This page records a search among 14 crystals of space group I-4m2 for a minimum optical phonon frequency of 75 cm⁻¹ (tolerance 6 cm⁻¹). Calculations were done one by one with LDA in VASP.

The bulk modulus of each candidate is already known from earlier calculations, and I list it in the table below.

| candidate | bulk modulus (GPa) |
|---|---|
| Al3Sb2As | 61.3 |
| GaIn2Sb3 | 49.0 |
| HfSiO4 | 223.7 |
| Hg3SeS2 | 63.6 |
| Zn5TeS4 | 78.2 |
| SiGe9 | 75.1 |
| Mg2CdHg2S5 | 64.5 |
| GaIn2P3 | 76.2 |
| Si5Sn | 83.9 |
| Al2InSb3 | 52.8 |
| GaIn2As3 | 63.7 |
| ZrGeO4 | 192.3 |
| HfGeO4 | 201.0 |
| SnSiO4 | 199.4 |

Among crystals of space group I-4m2, a higher bulk modulus has mostly gone with a higher minimum optical phonon frequency in earlier results, so I let that guide which candidate to try.

The first candidate is GaIn2Sb3, and its minimum optical phonon frequency comes out as 39 cm⁻¹.

That is too low, so next is a crystal with a higher bulk modulus: Si5Sn, with 83.9 GPa. It gives 79 cm⁻¹.

That matches the target of 75 cm⁻¹ within the tolerance, so this crystal is the one, found after two runs.